Let us ask at what biaxial strain in the (100) plane the maximum atomic spin moment of ZnCr4CuO8 (I-4m2) equals 2.603 μB, allowing a tolerance of 0.004 μB. The answer comes from calculations with PBEsol, made in VASP. Only a discrete set of settings can be examined here, namely 0, +1.2, +2.4 and +3.6 %.

The search starts at 0 %, where the calculation gives 2.534 μB. A value that is too low at the very edge of the range leaves only one side to search. Of the settings on that side, +2.4 % comes next. It gives 2.601 μB. With this result inside the tolerance, the search is complete. It took two runs.